I went looking among 11 crystals of space group Fmm2 that contain selenium for one with a longitudinal speed of sound of 3.373 km/s (tolerance 0.050 km/s), running UPET with PET-OMat-S on one candidate after another. For each candidate, the mean nearest-neighbour distance is known from calculations done before:

| candidate | mean nearest-neighbour distance (Å) |
|---|---|
| Li2Ga2TeSe3 | 2.5049 |
| Rb2Pt3Se2S2 | 2.6993 |
| Zn2Cd2SeS3 | 2.4404 |
| Zn2Cd2Se3S | 2.4799 |
| MgZnCd2Se2S2 | 2.4756 |
| Li2Ga2Te3Se | 2.5689 |
| Mg2Zn2TeSe3 | 2.5495 |
| Na3SbSe2S2 | 2.6154 |
| MnCu2SnSe2S2 | 2.3773 |
| GaAgHg2Se2S2 | 2.4652 |
| ZnIn2Te2Se2 | 2.6044 |

The choice was guided by earlier results on crystals of space group Fmm2 that contain selenium: those with a larger mean nearest-neighbour distance mostly have a lower longitudinal speed of sound. First up was MgZnCd2Se2S2, at 4.230 km/s. The result exceeded the target, and a candidate with a larger mean nearest-neighbour distance was chosen, Li2Ga2Te3Se at 2.5689 Å. This gave 3.366 km/s. So this is the crystal I was looking for, and I stopped after two runs.